Using Quantum ESPRESSO with PBE, I searched for the pressure at which the lattice parameter c of CuAu (P4/mmm) comes to 3.56 Å, within 0.01 Å. Calculations were possible at 0, 3, 6, 9 and 12 GPa, and at no other settings.

Starting point 0 GPa, result 3.62 Å. The value so far is too high. Since pressure usually shortens the lattice parameters, the next run goes to 3 GPa, which gives 3.59 Å.

Drawing a straight line through the last two results puts the target near 6.0 GPa. I ran the nearest setting, 6 GPa, and got 3.56 Å. That is within the tolerance, so the search stops here.

Here are all the runs described above, in the order they were made.

```
pressure (GPa),c (Å)
0,3.62
3,3.59
6,3.56
```